Adjusting the strain along [001] under uniaxial stress to set the minimum direct gap of Ba3SrO4 (Pm-3m)

In this section, the strain along [001] under uniaxial stress was sought at which the minimum direct gap of Ba3SrO4 (Pm-3m) reached 2.049 eV to within 0.005 eV. The runs were made with PBE in VASP. Calculations could be performed at 0, +1.5, +3 and +4.5 %, and at these settings alone.

The search began at 0 %, where the value came out at 2.119 eV. The first run used the extreme setting at one end of the available range, and its value was already too high. Only settings on one side of it could therefore bring the value down, and the next run used +3 %, which gave 2.049 eV. With this value inside the tolerance, the search was complete after two runs.